### Screening point defects in crystals that contain silicon by substitution energy

Among 14 point defects in crystals that contain silicon, the aim is to find one with a substitution energy of 10.599 eV, within 0.100 eV, by calculating the substitution energy with PBEsol in VASP for one candidate after another. Earlier calculations provide the change in volume per atom for every candidate, as collected in the following table.

```
candidate   crystal structure                                                             defect  change in volume (%)
CaSi                     Cmcm                                         Ga-doped, cell of 32 atoms                   0.7
TiSiC2                   P3m1                                          V-doped, cell of 48 atoms                  -0.6
NiSi3P4                 I-42m                                         In-doped, cell of 32 atoms                   2.2
Ti3TaSi4                 Pmmm                                         Zr-doped, cell of 32 atoms                   1.5
BaPtSi3                  I4mm                                         Sr-doped, cell of 25 atoms                  -1.0
WSi2                   I4/mmm                                         Mo-doped, cell of 27 atoms                  -0.1
LaCeFe2Si2               P4mm                                         Sr-doped, cell of 24 atoms                   0.8
SiO2                 P4_2/mnm                                         Ag-doped, cell of 24 atoms                   5.7
CoSi2                  I4/mmm  Ga-doped, +1% biaxial strain in the (001) plane, cell of 24 atoms                   0.7
SrAuSi3                  I4mm                                         In-doped, cell of 25 atoms                   2.4
ZnSiBiAs                  R3m                                         Sn-doped, cell of 28 atoms                   1.6
GeSiC2                  P-4m2                                         As-doped, cell of 32 atoms                   4.6
Si2GeSnO8                Cmmm                                         In-doped, cell of 48 atoms                   2.6
La2FeCoSi2              P-4m2                                         Au-doped, cell of 24 atoms                   1.6
```

Earlier results for point defects in crystals that contain silicon show that those with a larger change in volume per atom mostly have a higher substitution energy, which guides the choice among these candidates. To begin with, Sr-doped LaCeFe2Si2 is calculated and yields 1.056 eV. With the result below the target, Ag-doped SiO2 is chosen for its larger change in volume per atom of 5.7 %. It gives 10.595 eV. The crystal thus meets the target within the tolerance, and the search ended.